# Picking one of the crystals that contain zirconium by its minimum direct gap

The question was which of 13 crystals that contain zirconium had a minimum direct gap of 0.890 eV, within 0.100 eV. We calculated the minimum direct gap one candidate at a time, with PBEsol in VASP.

Earlier work had computed the formation energy for all candidates. The values follow.

```
candidate   structure  formation energy (eV/atom)
ZrSi2SnO8        P3m1                     −2.4249
ZrHfSe4        I4_1/a                     −1.0766
ZrGeO4         P2_1/c                     −2.5470
Zr2HfTiO8       I-42m                     −3.4690
ZrHf2TiO8       P-4m2                     −3.4361
ZrHfO4        P-42_1m                     −3.5623
ZrHf3O8          R-3m                     −3.5947
Sr2ZrPbO6       Fm-3m                     −2.5477
SrZrHfPbO6        I-4                     −3.0336
Zr2GeO6          C222                     −2.7040
Mg2ZrSnO6       Fm-3m                     −2.1151
Zr2HfSiO8        Pmmm                     −3.1875
Zr2NbAlO8         I-4                     −3.2245
```

We relied on a trend seen in crystals that contain zirconium. Where the formation energy was higher, the minimum direct gap was mostly smaller. The next candidate was picked on that basis.

1. The search began with Zr2HfTiO8, which gave 3.543 eV.
2. Too high. The next candidate needed a higher formation energy. ZrSi2SnO8 had −2.4249 eV/atom and gave 3.181 eV.
3. Above the target. A crystal with a higher formation energy was needed. We took ZrHfSe4 (−1.0766 eV/atom), which gave 0.647 eV.
4. This was too low. We picked Mg2ZrSnO6, with a lower formation energy of −2.1151 eV/atom. The result was 0.905 eV.

This crystal met the target of 0.890 eV. The search ended.